## Which biaxial strain in the (11-20) plane gives NaLiTaNbO6 (R3) the wanted density

Finding the biaxial strain in the (11-20) plane at which the density of NaLiTaNbO6 (R3) is 5.897 g/cm³, within 0.030 g/cm³, took several PBE calculations in VASP, which I describe below. Bear in mind that the calculations can be set up at -3, -1.5, 0, +1.5 and +3 % and at no other settings.

My starting point was 0 %, and the result there was 5.651 g/cm³. Since the value was too low and stretching a crystal usually lowers its density, the sensible next step was −1.5 %. It gave 5.773 g/cm³. On a straight line through the previous two points the target falls at about −3.0 %. Taking the nearest setting, −3 %, gave 5.895 g/cm³. Since this lies within the tolerance, the search was complete after three runs.